Searching films that contain mercury for a target ionisation energy

9 films that contain mercury are candidates. Target ionisation energy: 5.63 eV, within 0.04 eV. Each is calculated in turn with PBE in SIESTA.

Each candidate already has a calculated band gap, listed below.

| candidate | crystal structure | film | band gap (eV) |
|---|---|---|---|
| MgZn3CdHgO6(10-10) | – | 10 Å, Hg at the surface | 1.328 |
| MgHg4S5(11-20) | R3m | 6.3 Å | 1.476 |
| ZnHg4Se5(11-20) | R3m | 8.7 Å | 0.994 |
| Hg2TeSe(11-20) | P3m1 | 4.6 Å | 1.936 |
| MgZnHgS3(11-20) | P3m1 | 4.0 Å | 2.689 |
| HgTe(10-10) | P3_121 | 6.8 Å | 0.877 |
| Hg5Te2Se2S(11-20) | R3m | 9.0 Å | 0.995 |
| Cd4HgTe5(100) | Imm2 | 9.4 Å | 1.363 |
| Na2HgO2(100) | I4/mmm | 6.9 Å | 0.923 |

For films that contain mercury, earlier results link a larger band gap mostly to a higher ionisation energy, which guides the next choice.

1. Beginning with ZnHg4Se5(11-20), the result is 5.51 eV.
2. That is too low, so the next candidate has a larger band gap: MgZn3CdHgO6(10-10), with 1.328 eV. It gives 5.50 eV.
3. MgZn3CdHgO6(10-10) moved away from the target, against the rule of thumb, so band gap is not all that counts. The search continues. To bring the result up, we choose Cd4HgTe5(100), whose band gap is larger at 1.363 eV. The calculation gives 5.18 eV.
4. Contrary to the guide, Cd4HgTe5(100) is further off. Band gap alone does not set the result. Continuing. As the result lies below the target, the next choice is MgHg4S5(11-20), with a larger band gap of 1.476 eV. It gives 5.66 eV.

This crystal lies within tolerance of the target, and the search is complete.